# Control of band gap in ZnSe (zinc blende) by isotropic strain

This study identifies, by calculation, the isotropic strain required for the band gap of ZnSe (zinc blende) to equal 0.86 eV within 0.02 eV. All runs use PBE as implemented in the unnamed code. The settings considered here are limited to -3, -2.5, -2, -1.5, -1, -0.5, 0, +0.5, +1, +1.5, +2, +2.5 and +3 %.

The search begins at 0 %, where the value is 1.15 eV. With the result too high and only one point available, the trend cannot be inferred, so we also calculate at +3 %, obtaining 0.82 eV. A straight line through the last two runs reaches the target at approximately +2.64 %. The nearest available setting, +2.5 %, gives 0.87 eV. The target is reproduced within the tolerance, and the search terminates at this point.